### Tuning the mean nearest-neighbour distance of SiC (wurtzite) by varying the pressure

At what pressure does the mean nearest-neighbour distance of SiC (wurtzite) reach 1.832 Å, to within 0.003 Å? We answer this with calculations using PET-MAD-S 1.6 in UPET 0.3.1. The set of available settings is limited to 0, 5, 10 and 20 GPa.

The first run, at 10 GPa, gives 1.858 Å.

The value so far is too high. Since pressure usually brings the atoms closer together, the next setting should be 20 GPa, which gives 1.834 Å. The target of 1.832 Å is met within the tolerance, and the search ends here.